# Determination of the biaxial strain in the (001) plane at which ZnHgPI (Pmm2) attains a prescribed strain normal to the plane

This problem asks for the biaxial strain in the (001) plane that brings the strain normal to the plane of ZnHgPI (Pmm2) to −1.72 %, within 0.30 %. Each run is an LDA calculation in SIESTA 5.4.2. The settings for which runs can be made are limited to -2, -1, +1 and +2 %. Values between or beyond these cannot be calculated.

Starting at −1 %, the calculation gives 1.24 %. The result so far is too high, and since a crystal that is stretched in a plane usually gets thinner across it, the setting +1 % is the appropriate next step. It gives −1.27 %. The last step was in the right direction but not large enough, and the next run, at +2 %, gives −2.54 %. No available setting meets the target of −1.72 %. The neighbouring settings +1 % and +2 % bracket it, yet both results fall outside the tolerance. The nearest is +1 %, at −1.27 %, and linear interpolation between the two places the target at about +1.4 %.